Strain along [010] under uniaxial stress as a means of setting the minimum direct gap of W3MoSe4S4 (Pm)

Using GPAW 26.7.0 and HSE06@PBE, a series of runs was performed on W3MoSe4S4 (Pm) to locate the strain along [010] under uniaxial stress at which its minimum direct gap equals 1.69 eV within 0.01 eV. The geometries were taken from an earlier relaxation performed with PBE+D3(BJ). Results can be obtained at -1.5, -0.75, 0, +0.75 and +1.5 %, but not at intermediate or further settings.

The value obtained at -0.75 %, the starting point, is 1.64 eV. The result lies too low, and one run alone does not indicate the direction of change. A second calculation at -1.5 % yields 1.61 eV. From a linear estimate based on the last two runs, about +0.50 % is expected to give the target. The calculation is therefore run at +0.75 % and returns 1.69 eV. The result is within the tolerance, so no further runs are needed. The search required three runs in total.